This section looks for the share of Se replaced by S that brings the volume per atom of TaNbW2Se8 (Pmm2) to 18.980 Å³ within 0.100 Å³. Each run is an r2SCAN+D3(BJ) calculation in VASP. The settings we are able to run are 0, 25, 62.5, 87.5 and 100 %, and no others.

Our starting point is 62.5 %, with a result of 19.690 Å³. Too high so far. To see which way the value moves, we try 100 % and get 18.663 Å³. Drawing a straight line through the last two results, the target lies near 88 %. The nearest available setting, 87.5 %, gives 18.999 Å³. That is close enough to 18.980 Å³, and the search ends after three runs.